The question here is which of 15 crystals that contain gallium has a mean nearest-neighbour distance of 1.80 Å, to within 0.04 Å. I calculated the mean nearest-neighbour distance of the candidates one after another with PBE, using VASP 6.6.1. The mean atomic mass of each candidate is already known and is listed in the table below.

<table>
<tr><th>candidate</th><th>mean atomic mass (u)</th></tr>
<tr><td>ZnAlGa3CdO8 (Cm)</td><td>38.7</td></tr>
<tr><td>GaIn2Sb2P (P3m1)</td><td>95.6</td></tr>
<tr><td>GaAuO2 (P3m1)</td><td>74.7</td></tr>
<tr><td>Ga3InSb3As (P3m1)</td><td>95.5</td></tr>
<tr><td>AlGa5SbN5 (Cm)</td><td>47.3</td></tr>
<tr><td>AlGaIn3Sb5 (Pm)</td><td>105.0</td></tr>
<tr><td>GaIn3Sb3P (Pmm2)</td><td>101.3</td></tr>
<tr><td>LiGaO2 (P4_12_12)</td><td>27.2</td></tr>
<tr><td>Li3AlGa2O6 (P31m)</td><td>23.6</td></tr>
<tr><td>Ga7Sb3P4 (Cm)</td><td>69.8</td></tr>
<tr><td>Mn4AlGaC4 (C2/m)</td><td>36.5</td></tr>
<tr><td>AlGaIn2Sn8P4 (P-6m2)</td><td>87.5</td></tr>
<tr><td>Ga3Pt2Sn (R3m)</td><td>119.7</td></tr>
<tr><td>GaTlTeSe (Ima2)</td><td>120.2</td></tr>
<tr><td>ScGaAu2O4 (P-3m1)</td><td>71.6</td></tr>
</table>

Earlier results for crystals that contain gallium show that those with a higher mean atomic mass mostly have a larger mean nearest-neighbour distance. I used this trend to guide the choice of candidates. The search opened with LiGaO2, which yielded 1.88 Å. The value exceeds the target. I therefore chose a candidate with a lower mean atomic mass, namely Li3AlGa2O6 (23.6 u), and obtained 1.81 Å. At 1.81 Å, the 1.80 Å target is met by Li3AlGa2O6. In all, the search required two runs.